Calculations with GPAW at the LDA level were carried out candidate by candidate to find which of 12 crystals that contain gallium has a minimum direct gap of 0.5 eV within 0.1 eV. Structural relaxation preceded these calculations and was done with PBEsol.

The following table lists the mean atomic mass, already known, for each of the candidates.

```json
[
  {"candidate": "GaNO4 (I-4)", "mean atomic mass (u)": 24.6},
  {"candidate": "GaInHgTe4 (I-4)", "mean atomic mass (u)": 127.9},
  {"candidate": "Al3GaAs2P2 (Pm)", "mean atomic mass (u)": 45.3},
  {"candidate": "GaAlP2 (P-4m2)", "mean atomic mass (u)": 39.7},
  {"candidate": "ZnGa4CdO8 (F-43m)", "mean atomic mass (u)": 41.8},
  {"candidate": "GaAlP2 (R3m)", "mean atomic mass (u)": 39.7},
  {"candidate": "AlGaB2N4 (Amm2)", "mean atomic mass (u)": 21.8},
  {"candidate": "Ga2S3 (Cc)", "mean atomic mass (u)": 47.1},
  {"candidate": "GaAl3As4 (Cm)", "mean atomic mass (u)": 56.3},
  {"candidate": "GaInO3 (C2/m)", "mean atomic mass (u)": 46.5},
  {"candidate": "Zn2GaCuS4 (I-42m)", "mean atomic mass (u)": 49.0},
  {"candidate": "Al4Ga3InN8 (Pm)", "mean atomic mass (u)": 34.0}
]
```

Since earlier results for crystals that contain gallium show that a higher mean atomic mass mostly goes with a smaller minimum direct gap, the candidates are chosen with this in mind.

For the first candidate, GaAlP2 (R3m), the calculation gives 1.8 eV. As the result is too high, GaAl3As4 was taken next because of its higher mean atomic mass, 56.3 u, and it gives 1.2 eV. Being too high, this led us to a candidate with a higher mean atomic mass, namely GaInHgTe4 (127.9 u), for which the calculation gives 0.5 eV. Since this lies within the tolerance, this crystal is the one that was looked for, and three runs were needed in all.